Finding the share of S replaced by Te that gives CdS (wurtzite) a chosen heat capacity at 300 K

In this search, the setting that changes is the share of S replaced by Te, and the goal is a heat capacity at 300 K of 23.5 J/(K·mol of atoms) for CdS (wurtzite), within 0.1 J/(K·mol of atoms). All runs use PBEsol in VASP 6.6.1. The calculations can only be carried out at a fixed set of settings, namely 0, 25, 50, 75 and 100 %.

The search opens at 50 %, with a result of 23.9 J/(K·mol of atoms). That is too high, and a single run does not show which way to move, so a second run is made at 100 %. It gives 24.4 J/(K·mol of atoms). A straight line through the last two runs reaches the target at about 10 %. The nearest available setting is 0 %, which gives 23.2 J/(K·mol of atoms). A linear estimate from the last two runs puts the target near 25 %. The nearest setting we can use is 25 %, and it yields 23.6 J/(K·mol of atoms). The target of 23.5 J/(K·mol of atoms) has now been reached closely enough, and the search finishes after four runs.